Selection from films with (11-20) faces by surface energy

Which of 11 films with (11-20) faces has a surface energy of 1.354 J/m², within 0.080 J/m²? We calculate the surface energy one candidate at a time with PET-OMat-S in UPET 0.3.1. For each candidate, the mean nearest-neighbour distance is known from earlier calculations and is listed below.

| candidate | crystal structure | film | mean nearest-neighbour distance (Å) |
|---|---|---|---|
| In3SbAs2(11-20) | P3m1 | 6.6 Å | 2.7055 |
| ZrV2CN2(11-20) | P3m1 | 9.1 Å | 1.9936 |
| ScTaC2(11-20) | R-3m | 6.4 Å | 2.1034 |
| AlBPN(11-20) | P3m1 | 7.9 Å | 1.7174 |
| SrZnGaPt(11-20) | R3m | 10.9 Å | 2.6981 |
| SiC(11-20) | R-3m | 4.6 Å | 1.6366 |
| AlInAsP(11-20) | R3m | 6.2 Å | 2.4486 |
| Ca3Se2S(11-20) | P-6m2 | 10.2 Å | 2.8181 |
| AlCu(11-20) | R-3m | 4.2 Å | 2.5760 |
| MgPb(11-20) | R-3m | 8.9 Å | 3.1309 |
| InN(11-20) | wurtzite | 5.3 Å | 2.1108 |

Among films with (11-20) faces, previous calculations indicate that those with a larger mean nearest-neighbour distance tend to have a lower surface energy. The search uses this trend.

1. We start with MgPb(11-20), which gives 0.405 J/m².
2. This is too low, so a crystal with a smaller mean nearest-neighbour distance follows: AlCu(11-20), with 2.5760 Å. It gives 1.318 J/m².

With the target of 1.354 J/m² met, this crystal is the one sought, found after two runs.